In this example we had 9 crystals of three elements and wanted to find one with a bulk modulus of 67.17 GPa, within 5.00 GPa. We calculated the bulk modulus with PBE in the unnamed plane-wave code, one candidate at a time.

The mean nearest-neighbour distance of each candidate was already known from earlier calculations. We listed these values in the table below.

```
candidate	mean nearest-neighbour distance (Å)
MgCoO3 (R-3)	1.9055
SrClF (P4/nmm)	2.7213
Al3GaO6 (R-3)	1.8787
TiNbAl6 (Cmmm)	2.7139
RbNiCl3 (P6_3/mmc)	2.6427
In4NiAg (I422)	2.8557
HfPtSi (half-Heusler)	2.6444
NaTaO3 (R-3)	2.0213
Lu4Ti3O12 (R-3)	2.0066
```

Our choice was guided by earlier results for crystals of three elements. In those, a larger mean nearest-neighbour distance had mostly come with a lower bulk modulus.

1. We began with TiNbAl6 and obtained a bulk modulus of 116.30 GPa.
2. We were above the target. Following the rule of thumb, we tried In4NiAg, whose mean nearest-neighbour distance of 2.8557 Å is larger. The result was 65.98 GPa.

This was the crystal we had been looking for, so the search stopped here.